For RbPbBr3 (cubic perovskite), we search for the pressure at which the density equals 4.797 g/cm³ within 0.050 g/cm³. All runs use MACE-MPA-0 in MACE. The set of possible settings consists of 0, 2, 4 and 6 GPa and nothing in between.

We start at 6 GPa and obtain 5.101 g/cm³. We know that pressure raises the density. With the current value too high, this points to 2 GPa, which yields 4.481 g/cm³. The linear estimate from the last two runs points to about 4.0 GPa. We run at 4 GPa, the closest available setting, and obtain 4.812 g/cm³. This matches the target 4.797 g/cm³ within the tolerance, so no further run is needed. The search uses three runs.